Among 9 crystals that contain sodium, we look for one with a maximum zone-centre phonon frequency without LO shift of 608.1 cm⁻¹ ± 20.0 cm⁻¹. Candidates are calculated one by one with PBEsol in the unnamed plane-wave code.

The bulk modulus of every candidate is known from earlier calculations and listed below.

| candidate | structure | bulk modulus (GPa) |
|---|---|---|
| NaBiO3 | R3c | 100 |
| KNa2Cl3 | Immm | 22 |
| NaIn | Fd-3m | 26 |
| NaMg2AlTe4 | I-42m | 31 |
| NaInS2 | I-42d | 29 |
| Na3Y2ScO6 | C2/m | 94 |
| Na2H6SeSO10 | P1 | 25 |
| Na2GaInS4 | I-4 | 32 |
| Na5BrCl4 | I4/mmm | 25 |

Earlier calculations on crystals that contain sodium show bulk moduli and maximum zone-centre phonon frequencies without LO shift rising mostly together: a higher bulk modulus tends to come with a higher maximum zone-centre phonon frequency without LO shift. The search relies on this.

The first candidate is Na5BrCl4, with a maximum zone-centre phonon frequency without LO shift of 226.2 cm⁻¹. The result lies below the target. A crystal with a higher bulk modulus comes next, Na2GaInS4 (32 GPa), and gives 352.5 cm⁻¹. The last result is below the target, so Na3Y2ScO6 follows, whose bulk modulus of 94 GPa is higher. It yields 503.1 cm⁻¹. Since the value falls short of the target, we pick NaBiO3, with a higher bulk modulus of 100 GPa. Its result is 620.7 cm⁻¹. This is the crystal the search was looking for. It took four runs.